Which of 10 crystals of space group Cmc2_1 has a band gap of 6.578 eV, within 0.200 eV? We answer this by calculating candidates one by one with HSEsol in VASP. These calculations start from structures previously relaxed with PBEsol.

Below we list the mean atomic mass of all candidates, which is already known.

```
candidate  mean atomic mass (u)
LiSi2N3                      18
LiGe2N3                      32
Si2N2O                       20
Ag5BiS4                      88
Ag5AsS4                      74
Ag5PS4                       70
Ge2N2O                       38
Ti2N2O                       28
Ag5SbS4                      79
AlIn2N3                      50
```

The choice is guided by a trend seen in earlier results for crystals of space group Cmc2_1: a higher mean atomic mass mostly comes with a smaller band gap.

1. For Ag5BiS4, the first candidate, the result is 1.047 eV.
2. This is too low, so we turn to a crystal with a lower mean atomic mass: LiSi2N3, with 18 u. It gives 6.424 eV.

That settles the search: this crystal is the one that was looked for.